## Finding a crystal with a set density among crystals that contain oxygen

The question was which of 12 crystals that contain oxygen has a density of 9.9 g/cm³, within 0.2 g/cm³. We calculated the density for one candidate at a time with revTPSS in VASP. For each candidate, the mean atomic mass was known beforehand:

| candidate | mean atomic mass (u) |
|---|---|
| Mg2SO (P4/mmm) | 24 |
| ZrHfSi2O8 (I-4) | 38 |
| GeSn3O8 (C222) | 46 |
| ZrWMoO8 (Cm) | 45 |
| WO2 (rutile) | 72 |
| SrCaO2 (P4/nmm) | 40 |
| MgZn2O3 (R3) | 34 |
| BaNbO3 (cubic perovskite) | 56 |
| HfPbO3 (P4mm) | 87 |
| Hf3SnO8 (P-43m) | 65 |
| TiV2WO8 (Pm) | 38 |
| Ba3GeO (Pm-3m) | 100 |

Earlier results had shown that, for crystals that contain oxygen, the mean atomic mass and density mostly rise together, a higher mean atomic mass going with a higher density. This informed the choice.

We started with WO2, which gave 10.6 g/cm³.

This was too high, so a crystal with a lower mean atomic mass came next: Hf3SnO8, whose mean atomic mass is 65 u. It gave 9.8 g/cm³.

So this was the crystal in question, found after two runs.